The candidates are 10 films with (10-10) faces, and the target is a surface energy of 1.712 J/m², within 0.100 J/m². Calculations with PBE in GPAW treat them one at a time.

For each candidate, the mean nearest-neighbour distance is known from earlier calculations and appears in the following table.

| candidate | crystal structure | film | mean nearest-neighbour distance (Å) |
|---|---|---|---|
| TaSiC2(10-10) | P6_3mc | 5.6 Å | 1.896 |
| Hg2SeS(10-10) | P6_3mc | 7.5 Å | 2.544 |
| IrTe2(10-10) | CdI2 type | 6.8 Å | 2.609 |
| GaSe(10-10) | NiAs type | 9.8 Å | 2.695 |
| NbMnAs2(10-10) | P-3m1 | 9.3 Å | 2.505 |
| K(10-10) | P6_3/mmc | 12.2 Å | 4.616 |
| NbVC2(10-10) | R-3m | 4.4 Å | 2.008 |
| Hf3As2S3(10-10) | P-62m | 6.2 Å | 2.450 |
| HfTa2C3(10-10) | P-3m1 | 8.3 Å | 2.096 |
| Zr2CN(10-10) | R-3m | 4.7 Å | 2.117 |

The choice is guided by earlier results for films with (10-10) faces: in these, a larger mean nearest-neighbour distance mostly comes with a lower surface energy.

The search opens with Hg2SeS(10-10), at 0.169 J/m². The value is too low, which points to a smaller mean nearest-neighbour distance. The next candidate, TaSiC2(10-10) at 1.896 Å, gives 1.651 J/m². This crystal is the one sought, which ends the search after two runs.